**Search over biaxial strain in the (001) plane for a target in-plane stress of Y2C3N6 (C2/m)**

To find the biaxial strain in the (001) plane giving Y2C3N6 (C2/m) an in-plane stress of −4.4 GPa (tolerance 0.4 GPa), a series of HSE06 calculations was run in the unnamed plane-wave code. Runs are limited to -2.4, -1.2, +1.2 and +2.4 %.

The first run, at +1.2 %, gives 1.9 GPa. So far the value is too high. It is known that more stretching needs more tensile stress. The next setting is therefore −2.4 %, which gives −4.4 GPa. This meets the target of −4.4 GPa within the tolerance, and the search stops here.